Calculations with MACE-MPA-0, performed in MACE 0.3.16, are used to locate the share of Co replaced by Ir at which GaCo (CsCl type) has a Poisson's ratio of 0.348, within 0.005. Within this study, a crystal can be computed at 0, 25, 50, 75 and 100 % only.

At 75 %, the starting point, the calculation returns 0.398.

The value exceeds the target. Since one point alone gives no direction, a further run follows at 100 %, yielding 0.412.

The change was in the wrong direction, and the next calculation is placed on the other side, at 50 %. The result is 0.379.

A straight line through the previous two results meets the target at approximately 3 %. Running at the nearest available setting, 0 %, gives 0.312.

On a linear estimate from the last two runs, the target lies near 27 %. The nearest setting on offer is 25 %, with a result of 0.348.

With this result inside the tolerance, the search is complete after five runs.